# Search over biaxial strain in the (0001) plane for a target elastic constant C13 in ZnO (wurtzite)

At which biaxial strain in the (0001) plane does the elastic constant C13 of ZnO (wurtzite) come to 100.03 GPa, within 0.80 GPa? Calculations with PBEsol in Quantum ESPRESSO are used to answer this. The available settings were limited to 0, +1.2, +2.4 and +3.6 %.

Starting at 0 %, the calculation gives 111.90 GPa.

Starting at the edge of the range produced a result that was too high. The search therefore continues on the one remaining side with +2.4 %, for which the calculation gives 99.70 GPa.

With this value inside the tolerance, the search stops after two runs.

Between the runs, an interpolation places the setting for exactly 100.03 GPa near +2.34 %.